This section asks one question. What biaxial strain in the (10-10) plane gives BaAu2 (P6/mmm) an in-plane stress of 0.24 GPa, within 0.06 GPa? Runs with r2SCAN in the unnamed plane-wave code settle it. The available settings are -1, -0.5, +0.5 and +1 %. No others can be used.

The search begins at −1 %, with a result of −0.59 GPa. The value so far is too low. It is known that more stretching needs more tensile stress. The next run therefore used −0.5 % and gave −0.29 GPa. Drawing a straight line through the last two results gives about +0.38 %. The run at +0.5 %, the nearest setting, yields 0.28 GPa. This is close enough to the target of 0.24 GPa. The search stops here.